Task: find which of 11 crystals that contain cobalt has a band gap of 1.22 eV, within 0.10 eV. The band gap is calculated for one candidate at a time with PBEsol+U in VASP. The structures were relaxed beforehand with PBE.

Each candidate is listed with its known mean atomic mass:

```
candidate         mean atomic mass (u)
CdCo2O3 (C2/m)                   46.38
Eu3CoO4 (Pm-3m)                  72.35
MgCoF4 (Cmmm)                    26.54
MgCd2CoO4 (P3m1)                 46.51
CoGeSnO4 (Pm)                    44.90
Ti2CoNiO6 (R3)                   30.94
CdCo2O4 (spinel)                 42.04
CoNi2WO6 (R3)                    45.62
MgCo2O4 (spinel)                 29.45
CoNiF4 (Cmmm)                    32.27
TiCoO3 (R-3)                     30.96
```

Within crystals that contain cobalt, candidates with a higher mean atomic mass have mostly shown a smaller band gap in earlier results, which directs the selection. The search starts with CoNiF4, whose band gap comes out as 3.15 eV. Too high. A candidate with a higher mean atomic mass is next, MgCd2CoO4 (46.51 u), which gives 0.00 eV. The last two results give a linear estimate of about 40.99 u for the mean atomic mass, so CdCo2O4, at 42.04 u, is next. It gives 2.24 eV. Linear estimate: mean atomic mass of about 44.08 u. Nearest remaining candidate: CoGeSnO4 (44.90 u), giving 1.24 eV. This is the crystal being looked for. The search ends after four runs.